### Screening crystals that contain potassium for a chosen minimum direct gap

Among 13 crystals that contain potassium, one with a minimum direct gap of 3.98 eV is sought. The tolerance is 0.20 eV. Candidates are calculated one after another with PBE0@PBE in GPAW 26.7.0. Atomic positions and cells were relaxed beforehand with PBEsol. For every candidate, the mean atomic mass is already known. It is given in the table below.

```
candidate   structure  mean atomic mass (u)
CsKMgTe2        P-4m2                  90.3
K2NaGaAs2        Ibam                  53.5
K2Hg3Sn2S8         C2                  78.3
CsKCl2           Cmcm                  60.7
KLiTaNbO6          R3                  41.6
K2Hg3Ge2S8         C2                  72.1
K2Hg3Pb2S8         C2                  90.1
K2Sn2Se5         C2/c                  78.9
KI          rock salt                  83.0
K2CaC2O6         R-3m                  21.7
KLaSn2O6       P4/mmm                  51.1
KLaHf2O6         Pmm2                  63.1
KCaNbSnO6       F-43m                  38.7
```

The choice of candidates is guided by earlier results. For crystals that contain potassium, those with a higher mean atomic mass mostly have a smaller minimum direct gap. The first candidate is K2Hg3Sn2S8. Its minimum direct gap comes out as 3.56 eV. Too low a value calls for a lower mean atomic mass. The next candidate is K2Hg3Ge2S8, at 72.1 u. The result is 3.75 eV. The straight line through the last two results points to a mean atomic mass of about 64.6 u. The next candidate is KLaHf2O6, at 63.1 u. Its value is 6.47 eV. This search found no crystal that meets the target of 3.98 eV. After three runs, the expected mean atomic mass lies between 63.1 u and 72.1 u. None of the candidates not yet tried has a value there. The closest result came from K2Hg3Ge2S8, at 3.75 eV.